The task is to find the pressure at which TaNbO4 (Cmmm) has a lattice parameter a of 6.936 Å. A deviation of 0.005 Å is allowed. Each run uses PBE in VASP 6.6.1. The calculations can be done only at 0, 4, 8 and 12 GPa.

The first run is at 0 GPa. It gives 7.036 Å. Our value is too high. It is known that pressure usually shortens the lattice parameters. This points to 8 GPa as the next setting. With 8 GPa, the value is 6.967 Å. A straight line through the last two runs reaches the target at about 11.6 GPa. The nearest available setting is 12 GPa. It gives 6.937 Å. The result agrees with 6.936 Å within the tolerance. The search ends after three runs.